Matching a required defect formation energy within iron vacancies in crystals that contain cobalt

The task is to find, among 8 iron vacancies in crystals that contain cobalt, one whose defect formation energy equals 1.75 eV within 0.07 eV. Each candidate is calculated in turn with VASP 6.6.1 at the PBEsol level.

Values of the outward shift of the neighbours are available for all candidates from earlier calculations. They are set out in the following table.

```
candidate	crystal structure	defect	mean outward shift of neighbours (Å)
Fe5Co3	Im-3m	Fe vacancy (next to 8 Fe), cell of 31 atoms	-0.07
Fe2CoNi	P4/mmm	Fe vacancy, cell of 31 atoms	-0.06
FeCo2Ge	Heusler	Fe vacancy, cell of 31 atoms	0.03
FeCo3	Cu3Au type	Fe vacancy, cell of 31 atoms	-0.05
FeCo2Si	Heusler	Fe vacancy, cell of 31 atoms	0.00
FeCo	CsCl type	Fe vacancy, cell of 31 atoms	-0.02
Fe3CoB4	Amm2	Fe vacancy (site 1 of 2), cell of 23 atoms	-0.03
FeCo6Pt	P4/mmm	Fe vacancy, cell of 31 atoms	-0.04
```

Earlier results for iron vacancies in crystals that contain cobalt show that a larger outward shift of the neighbours mostly goes with a lower defect formation energy. This is used to guide the choice of candidates.

The first crystal calculated is the Fe vacancy in FeCo6Pt, with a defect formation energy of 2.16 eV.

As the value lies above the target, the Fe vacancy in FeCo is selected, having a larger outward shift of the neighbours of -0.02 Å. It gives 1.70 eV.

This is the crystal that was sought, and the search ends after two runs.